At which strain along [010] under uniaxial stress does the band gap of SiGeN2O (Cm) reach 4.68 eV, within 0.01 eV? This was determined by HSE06@PBE calculations in GPAW. The crystal structures used here had previously been relaxed with PBE. Calculations are available only at 0, +1, +2 and +3 %.

A first calculation at 0 % gives a value of 4.93 eV.

The value from the first run, taken at an end of the range, was too high. Since the search cannot go further in that direction, it proceeds to +1 %, where the value is 4.86 eV.

A straight line through the last two runs reaches the target at about +3.6 %. The nearest available setting, +3 %, gives 4.69 eV.

This result is close enough to the target, within the stated tolerance, and the search ends at this point.